The question here is at which biaxial strain in the (100) plane the density of states near the Fermi level of CeRu2Si2 (I4/mmm) reaches 1.125 states/eV per atom, within 0.005 states/eV per atom. We answer it with PBEsol calculations in VASP. Runs can be done at -3, -2, -1 and 0 %, but not at any setting in between or beyond.

The search begins at -2 %, with a result of 1.061 states/eV per atom. We are below the target, and with only one run we cannot say which way to go. Trying -1 % gives 1.097 states/eV per atom. From a straight line through the two latest results, the target should be reached at about -0.2 %. Running at 0 %, the nearest option, gives 1.128 states/eV per atom. That meets the target of 1.125 states/eV per atom. The search is complete after three runs.

The following table gathers the runs above, listed in the sequence in which they were performed.

```
strain (%)	DOS within 0.2 eV of the Fermi level (states/eV per atom)
-2	1.061
-1	1.097
0	1.128
```